The task: find the share of Sb replaced by P that gives ScSb (rock salt) a bulk modulus of 72.29 GPa, within 2.00 GPa. We calculate with PET-OMAD-S in UPET. We restrict the search to the settings we can compute, which are 0, 25, 50, 75 and 100 %.

We start at 100 %. The result is 100.78 GPa. The first run used a setting at one end of the range and gave a value that is too high. Only settings on one side remain. The next run therefore uses 50 %, which gives 85.49 GPa. We draw a straight line through the last two results. It hits the target near 7 %. We run at 0 %, the closest setting, and get 67.99 GPa. Between 0 % and 50 % the value crosses the target. At 25 %, inside this range, we find 72.67 GPa. This is close enough. We end the search here.